At which number of layers does the electron affinity of MoTe2 (P6_3/mmc) reach 3.01 eV, within 0.02 eV? Calculations with PBE0@PBE in GPAW answer this. Geometries were taken from a prior relaxation with rev-vdW-DF2. Runs are available only at 1, 2, 3 and 4 layers.

A first calculation at 2 layers yields 3.29 eV.

The value is above the target. To find the direction, a second run is made at 1 layer, giving 3.02 eV.

The value is close enough to the target, so no further run is needed. The search took two runs.